Finding the strain along [010] under uniaxial stress that sets the density of AlIn2AsP2 (Cm)

This search finds the strain along [010] under uniaxial stress for which the density of AlIn2AsP2 (Cm) equals 4.558 g/cm³ within 0.004 g/cm³. Calculations: LDA, SIESTA 5.4.2. We can only run the calculations at -2, -1, 0, +1 and +2 %.

A first calculation at 0 % returns 4.514 g/cm³.

The value so far is too low. Since stretching a crystal usually lowers its density, the next setting is −1 %. It gives 4.535 g/cm³.

A straight line through the last two runs reaches the target near −2.1 %. The closest available setting is −2 %, which gives 4.556 g/cm³.

That is close enough to 4.558 g/cm³. The search stops after three runs.